Using PBEsol in GPAW, we search for the share of Si replaced by W at which the density of SiC (zinc blende) lies within 0.5 g/cm³ of 3.3 g/cm³. In this exercise the calculations can be carried out only at the settings 0, 25, 50, 75 and 100 %, so the answer must be chosen from among these values.

The first run, at 100 %, gives 12.9 g/cm³. The first run sat at the very edge of the available settings, and its value came out too high. That leaves only one direction in which to move, so the next run uses 75 %. The result is 10.8 g/cm³.

The last step went the right way but not far enough, so we continue further to 25 %. This gives 5.8 g/cm³. If the last two results are joined by a straight line, the target falls at about 0 %. We calculate at 0 %, the available setting nearest to it, and get 3.2 g/cm³. That is close enough to 3.3 g/cm³ to meet the tolerance, and the search is therefore finished.